## Identification of a crystal with a prescribed formation energy among crystals that contain lead

To identify which of 14 crystals that contain lead reaches a formation energy of −0.459 eV/atom within 0.100 eV/atom, the formation energy is calculated candidate by candidate with PBEsol as implemented in VASP. The volume per atom of each candidate, known from earlier calculations, is listed in the following table.

| candidate | structure | volume per atom (Å³) |
|---|---|---|
| ZnPb3Se4 | P3m1 | 32.52 |
| MgPbTeSe | Pmm2 | 29.17 |
| CsRbSn2Pb2O7 | P3 | 22.06 |
| Cd2Sn5PbTe6Se2 | Fmmm | 29.12 |
| Ti3Pb | P6_3/mmc | 17.89 |
| SrTi3Pb2O9 | Amm2 | 12.16 |
| BaPb3F8 | Pm-3m | 17.57 |
| MgAl4PbO8 | F-43m | 10.73 |
| SnPbSe2 | R-3m | 27.36 |
| SiPbP2 | P3m1 | 26.11 |
| SiPb6O8 | F-43m | 19.70 |
| BaTiSnPbO6 | I-4 | 13.01 |
| CaCd2PbO4 | P4/mmm | 15.08 |
| SnPbTeO2 | I4mm | 19.24 |

In earlier results for crystals that contain lead, crystals with a larger volume per atom were mostly found to have a higher formation energy, and this was taken into account in choosing the next candidate.

Calculation of CsRbSn2Pb2O7 as the first candidate yields −1.475 eV/atom. The value is too low, and Cd2Sn5PbTe6Se2, having a larger volume per atom of 29.12 Å³, is therefore examined. It gives −0.322 eV/atom. The value is too high, and SnPbSe2, having a smaller volume per atom of 27.36 Å³, is therefore examined. It gives −0.491 eV/atom. The target of −0.459 eV/atom is reached within the tolerance, and the search was completed after three runs with this crystal.